At which share of Ga replaced by B does GaAlN2 (P3m1) reach a band gap of 4.9 eV, within 0.1 eV? We answer that by running PBE0@PBE calculations in GPAW 26.7.0. Before any of this, the crystal structures were relaxed using PBEsol. The runs are limited to 0, 33.3, 66.7 and 100 %, with nothing in between.

Our first run is at 33.3 %, and it comes out at 5.4 eV.

The value is above the target, but one run doesn't tell us which way to move. At 0 % we get 4.9 eV. So we're within the tolerance, and that ends the search.